The task is to find the pressure for which the volume per atom of KNbO3 (cubic perovskite) equals 11.85 Å³, allowing 0.09 Å³. Runs are done with PBE in the unnamed plane-wave code. Calculations are limited to the settings -2, -1, 0, 0.9, 2.1, 9, 15, 22.5 and 30 GPa.

First run at 0 GPa: 13.06 Å³.

The result is too high, and pressure lowers the volume per atom. Moved to 9 GPa accordingly, which gives 12.47 Å³.

The last two runs, joined by a straight line, meet the target at roughly 18.46 GPa. Using 15 GPa, the nearest available, gives 12.14 Å³.

From a linear estimate the target lies at about 20.27 GPa. The run at 22.5 GPa, as near as is available, gives 11.79 Å³.

That meets the target of 11.85 Å³ within tolerance. No further runs needed.